Goal: a maximum zone-centre phonon frequency without LO shift of 179.13 cm⁻¹, to within 20.00 cm⁻¹. The candidates are 14 crystals that contain tin. PET-MAD-S 1.6+D3(BJ) calculations in UPET 0.3.1 are run for one at a time.

We already have the mean atomic mass for all candidates:

| candidate | structure | mean atomic mass (u) |
|---|---|---|
| SnPb3I8 | P2/m | 146.29 |
| SnAs2H22C16Br6F2 | P-1 | 20.41 |
| Nb2Sn3S10 | C2/m | 57.50 |
| SnPbAsP | R3m | 107.95 |
| SnO2 | rutile | 50.24 |
| Pt2SnSe4S2 | C2 | 98.76 |
| Sn4SeS7 | Pm | 64.85 |
| Si2Ge2SnC | P3m1 | 55.36 |
| ZrSn3Se4S4 | P3m1 | 74.29 |
| HfSnSe2S2 | P-3m1 | 86.54 |
| SnSeS | P-3m1 | 76.58 |
| SnO2 | P4_2/nmc | 50.24 |
| GeSnSb4Te8 | Cm | 121.37 |
| GeSnSe3S | P3m1 | 76.72 |

A rule from earlier results applies to crystals that contain tin. Those with a higher mean atomic mass mostly have a lower maximum zone-centre phonon frequency without LO shift. So the mean atomic mass guides the choice.

1. The search begins with SnO2 (P4_2/nmc). It gives 746.89 cm⁻¹.
2. Too high. We move to a higher mean atomic mass and pick ZrSn3Se4S4 (74.29 u). The result is 351.97 cm⁻¹.
3. A straight line through the last two results puts the target at a mean atomic mass of about 84.82 u. Of those left, HfSnSe2S2 comes nearest, at 86.54 u. It gives 359.34 cm⁻¹.
4. The result for HfSnSe2S2 moved away from the target. The rule of thumb failed here. Mean atomic mass is not all that counts. The search goes on. To lower the result, we select SnPbAsP, with a higher mean atomic mass of 107.95 u. Its value is 369.55 cm⁻¹.
5. SnPbAsP did not follow the trend. Its result lies further from the target. Clearly mean atomic mass is only part of the picture. The search goes on. Since the value is too high, the next candidate is GeSnSb4Te8, with a higher mean atomic mass of 121.37 u. Its result is 181.68 cm⁻¹.

That is close enough to 179.13 cm⁻¹. The search ends after five runs.